Out of 11 crystals with the wurtzite structure, we look for one with an elastic constant C11 of 104 GPa, within 4 GPa, and compute the elastic constant C11 one candidate at a time with MACE-MPA-0+D3(BJ) in MACE 0.3.16. From earlier calculations we already have the mean nearest-neighbour distance of each candidate, and we put them in a table.

| candidate | mean nearest-neighbour distance (Å) |
|---|---|
| AgI | 2.8115 |
| GaAs | 2.4594 |
| BAs | 2.0748 |
| InAs | 2.6524 |
| ZnTe | 2.6503 |
| LiCl | 2.3562 |
| AlAs | 2.4579 |
| ZnSe | 2.4597 |
| CdS | 2.5421 |
| CdTe | 2.8350 |
| HgSe | 2.6813 |

Here the mean nearest-neighbour distance helps us. For crystals with the wurtzite structure, earlier results show that a larger mean nearest-neighbour distance mostly means a lower elastic constant C11, so we pick candidates accordingly.

The first candidate is GaAs, which gives 124 GPa.

That lands too high. We choose CdS, which has a larger mean nearest-neighbour distance of 2.5421 Å, and get 71 GPa.

We take a linear estimate through the last two results: a mean nearest-neighbour distance of about 2.4906 Å. The best match left is ZnSe, at 2.4597 Å, which gives 101 GPa.

This crystal fits 104 GPa, and the search ends here after three runs.